At which pressure does the density of Cu5W (P6_322) reach 11.722 g/cm³, within 0.030 g/cm³? Calculations with r2SCAN in VASP 6.6.1 answer this. Calculations are available only at the following settings: 0, 3, 6, 9 and 12 GPa.

At 3 GPa, the first calculation gives 11.407 g/cm³. The value so far is too low. Since pressure raises the density, the next setting should lie on the side this indicates, so we try 9 GPa. It gives 11.728 g/cm³. The result lies within the tolerance, so no further runs are needed. For exactly 11.722 g/cm³, interpolation between the runs gives about 8.89 GPa.